This section asks which pressure gives BaZrAl2O6 (R32) an effective electron mass of 1.09 mₑ, within 0.03 mₑ. Each run is a PBEsol calculation in GPAW. The calculations are limited to a fixed set of settings, namely 0, 1.5, 3 and 4.5 GPa.

The search begins at 0 GPa, with a result of 1.00 mₑ. With the first run already at an end of the range and its value too low, there was just one direction left to go. Moving that way to 1.5 GPa gave 1.11 mₑ. The result falls within the tolerance, which completes the search in two runs.